### Selecting a crystal with a target bulk modulus from crystals that contain oxygen

Among 12 crystals that contain oxygen, the aim was to find one with a bulk modulus of 208.2 GPa within 8.0 GPa. The bulk modulus was calculated for one candidate at a time with r2SCAN+rVV10 in VASP.

Earlier calculations had given the formation energy of every candidate. These values are collected in the following table.

| candidate | structure | formation energy (eV/atom) |
|---|---|---|
| CO2 | Pa-3 | -1.363 |
| Hf3NbO8 | Pm-3m | -3.587 |
| SnO | Pmn2_1 | -1.359 |
| CO2 | rutile | -1.354 |
| SnPb3O6 | R3 | -1.417 |
| ZrGeO4 | I-4m2 | -2.731 |
| NiH2O2 | P-3m1 | -1.147 |
| ZrSiO4 | I-4m2 | -3.174 |
| CO2 | P4_2/mnm | -1.354 |
| PbAs2O6 | P-31m | -1.498 |
| SnO | P4/nmm | -1.452 |
| CO2 | Cmce | -1.354 |

Candidates were selected using the trend found earlier for crystals that contain oxygen: a higher formation energy mostly came with a lower bulk modulus.

The first candidate was SnO (Pmn2_1), for which the bulk modulus came out as 21.8 GPa.

The result was too low, so a crystal with a lower formation energy was chosen next: ZrSiO4, with a formation energy of -3.174 eV/atom. It gave 212.7 GPa.

This crystal met the requirement, and the search ended after two runs.